The aim is to determine the biaxial strain in the (0001) plane at which the volume per atom of Zr2SnC (P6_3/mmc) reaches 17.833 Å³ to within 0.040 Å³. The question is addressed through calculations with PET-OMat-S in UPET. Runs were possible at -1.5, -0.75, 0, +0.75 and +1.5 % only, and the discussion below is confined to these settings.

As a starting point, the calculation at 0 % gives 18.197 Å³. At -0.75 %, the calculation gives 18.009 Å³. This setting was selected because the preceding value was too high and because stretching a crystal usually gives it more volume. A straight line through the last two results reaches the target at about -1.45 %. The nearest available setting is -1.5 %, which gives 17.821 Å³. The deviation from the target is within the tolerance. The search is accordingly complete after three runs.